### Finding the biaxial strain in the (001) plane that gives LiHf2BiO6 (C2/m) the wanted in-plane stress

We want to find the biaxial strain in the (001) plane at which LiHf2BiO6 (C2/m) has an in-plane stress of 0.9 GPa, give or take 0.2 GPa. To find it, we run MACE-MPA-0+D3(BJ) in MACE. The set of possible runs is limited to -1.6, -0.8, +0.8 and +1.6 %.

The first run, at -0.8 %, gives -1.0 GPa. The current value is too low. It is known that more stretching needs more tensile stress. Following that, the next setting is +0.8 %, with a result of 0.9 GPa. This result is within the tolerance, which ends the search.